### Screening crystals of space group Pmm2 for a target longitudinal speed of sound

We search 9 crystals of space group Pmm2 for a crystal with a longitudinal speed of sound of 6.700 km/s, accepting deviations up to 0.100 km/s. Each candidate is calculated separately with PBEsol in the unnamed code. The following table lists the volume per atom of each candidate, as known from earlier calculations.

| candidate | volume per atom (Å³) |
|---|---|
| Ga6Sb5P | 26.987 |
| MgCdSeS | 25.282 |
| Nb5VCoRh | 15.679 |
| Ga2In2Sb3As | 29.910 |
| Si5Sn3 | 24.899 |
| HfTi2TaN4 | 10.138 |
| HfTi2VN4 | 9.631 |
| Ta2WMoN4 | 10.301 |
| NiIrSi2 | 12.405 |

Since earlier results for crystals of space group Pmm2 show a lower longitudinal speed of sound mostly accompanying a larger volume per atom, this relation serves as a guide in the search. The first candidate is HfTi2VN4, for which the longitudinal speed of sound comes out as 7.784 km/s. To bring the value down toward the target, a crystal with a larger volume per atom is chosen next: NiIrSi2, at 12.405 Å³, which gives 5.884 km/s. The straight line through the last two results hits the target near 11.214 Å³ in volume per atom. Of the crystals left, Ta2WMoN4 is nearest, with 10.301 Å³. It comes out at 6.688 km/s. This crystal thus meets the target within the tolerance, which concludes the search after three runs.